### Searching among crystals that contain oxygen for a target band gap

The target is a band gap of 3.2 eV, within 0.1 eV, among 10 crystals that contain oxygen. Calculations with optB88-vdW+U in VASP were done for one candidate at a time. Prior to the calculations reported here, each structure was relaxed with PBE. The table below gives the mean atomic mass of every candidate, which was known beforehand.

```
candidate,structure,mean atomic mass (u)
Ba2ZrTiO6,P4/mmm,50.97
Ce2ZrCoO6,Fm-3m,52.64
VO2,rutile,27.65
NbO2,rutile,41.63
NiO,R-3m,37.35
HfTiNbO6,Imm2,46.14
BaSrZrTiO6,Pmmm,46.00
Sr2ZrTiO6,P4/mmm,41.03
HfNbSnO6,Imm2,54.01
MgO,rock salt,20.15
```

Earlier results for crystals that contain oxygen show that those with a higher mean atomic mass mostly have a smaller band gap, and this was used to guide the choice of candidates.

For the first candidate, HfTiNbO6, the band gap is 0.6 eV. Since the result is too low, I moved to NiO, whose mean atomic mass is lower at 37.35 u, and this gives 3.2 eV. This is within the tolerance, so this crystal is the one that was being looked for.